Finding the biaxial strain in the (001) plane that gives Li2S (antifluorite) a target minimum direct gap

For Li2S (antifluorite), we search for the biaxial strain in the (001) plane that gives a minimum direct gap of 5.411 eV within 0.020 eV, using HSE06@PBE in GPAW. All structures use geometries that PBEsol relaxed beforehand. For this question, the data set offers runs at -2, -1, 0, +1 and +2 % and nowhere else.

The search begins at +1 %, which gives 5.288 eV. That is too low, and one run does not show which way to go, so a second run follows at 0 %. It gives 5.405 eV. That matches the target of 5.411 eV within the tolerance, and the search ends after two runs.